The task for Ga3InSe3S (P3m1) is to find the biaxial strain in the (0001) plane that brings its minimum direct gap to 1.122 eV, within 0.040 eV, using PBE+D3(BJ) calculations in GPAW. We can run at -2.4, -1.6, -0.8 and 0 %, with nothing in between.

First run at −0.8 %: 0.882 eV. Below target so far. To find out which way to go, the next run is at 0 % and gives 0.716 eV. From the last two runs, a linear estimate gives roughly −1.96 %. The closest setting that can be run is −1.6 %, and it yields 1.056 eV. Still short of the target, though the direction was right. Next is −2.4 %, with 1.235 eV. Between the neighbouring settings −2.4 % and −1.6 % the result passes 1.122 eV, but neither run lands within tolerance. Best available is −1.6 % (1.056 eV). Interpolating linearly gives about −1.89 %.

For reference, here are the runs above in the sequence they were carried out.

<table>
<tr><th>strain (%)</th><th>minimum direct gap (eV)</th></tr>
<tr><td>−0.8</td><td>0.882</td></tr>
<tr><td>0</td><td>0.716</td></tr>
<tr><td>−1.6</td><td>1.056</td></tr>
<tr><td>−2.4</td><td>1.235</td></tr>
</table>